## Tuning the volume per atom of Al2In3As5 (Imm2) by share of As replaced by P

Task: find the share of As replaced by P at which the volume per atom of Al2In3As5 (Imm2) reaches 27.01 Å³, within 0.10 Å³. Calculations with PBE in VASP 6.6.1. Runs are available only at 0, 20, 60, 80 and 100 %.

First run at 100 % gives 24.00 Å³. Result of the first run is below the target. That run already sat at the limit of the range, so the search can only move one way. 60 % gives 25.15 Å³. Right direction, not far enough. Next at 20 %: 26.38 Å³. Still short of the target. Further on at 0 % gives 26.97 Å³. That meets the tolerance. No further runs needed.